## Finding the pressure that gives NbN (WC type) the wanted lattice parameter c

At which pressure does the lattice parameter c of NbN (WC type) reach 2.872 Å, within 0.001 Å? I answer this question with r2SCAN calculations in the unnamed code. The settings at which I am able to carry out runs are 0, 1.5, 3 and 4.5 GPa.

The first run, at 0 GPa, gives 2.876 Å.

My result is too high at this point. Since pressure usually shortens the lattice parameters, the next setting should be 1.5 GPa. It gives 2.873 Å.

With this I have reached 2.872 Å within the tolerance, after two runs in all.